Density of HfSi2GeO8 (Imm2) as a function of pressure

We sought the pressure at which the density of HfSi2GeO8 (Imm2) reaches 6.56 g/cm³ within 0.02 g/cm³, using PBEsol calculations in GPAW. Calculations are available only at the following settings: 0, 5, 10 and 20 GPa.

The first run, at 0 GPa, gives 6.31 g/cm³. Because pressure raises the density, a value that is too low indicates on which side the target lies. The next run was therefore made at 5 GPa and yielded 6.44 g/cm³. A linear estimate from the last two results places the target near 9.6 GPa. At the closest available setting, 10 GPa, we obtain 6.56 g/cm³. At 10 GPa, the result of 6.56 g/cm³ lies within the tolerance, and the search ends after three runs.